# Finding a crystal with a given mean nearest-neighbour distance among crystals that contain sulfur

PET-MAD-S 1.6 calculations in UPET 0.3.1 are run on 10 crystals that contain sulfur, one at a time, until one shows a mean nearest-neighbour distance of 2.327 Å within 0.020 Å.

The mean atomic mass of each candidate is known in advance and given below.

```
candidate,mean atomic mass (u)
ZnBeS2 (P-4m2),34.6
In4Se3S (Pm-3m),91.0
VCu3Se2S2 (Cmm2),58.0
Ga2Cu2Te3S (C2),85.2
MgZnHg6Se2S6 (Cm),102.7
Tl2SnAs2S6 (P-3),79.1
Zn3Te2S (I4/mmm),80.6
Nb2S5 (I4/mmm),49.4
YSnSbS4 (I-4m2),65.4
Zn5Hg3SeS7 (P3m1),77.0
```

The choice follows a trend from earlier results for crystals that contain sulfur: where the mean atomic mass is higher, the mean nearest-neighbour distance is mostly larger as well.

For MgZnHg6Se2S6, the first candidate, the calculated mean nearest-neighbour distance is 2.487 Å. Since the value exceeds the target, we pick Ga2Cu2Te3S, with a lower mean atomic mass of 85.2 u. Its result is 2.413 Å. The last two results, joined by a straight line, point to a mean atomic mass of roughly 64.9 u. Among those left, YSnSbS4 is closest at 65.4 u, and its result is 2.727 Å. The rule of thumb fails for YSnSbS4, whose result is further from the target. Since the mean atomic mass does not tell the whole story, the search continues. Since the value exceeds the target, we pick ZnBeS2, with a lower mean atomic mass of 34.6 u. Its result is 2.185 Å. Drawing a straight line through the last two points gives a mean atomic mass of about 42.7 u for the target. Nb2S5, with 49.4 u, is the nearest remaining candidate and gives 2.335 Å. The result meets the target, so this crystal ends the search.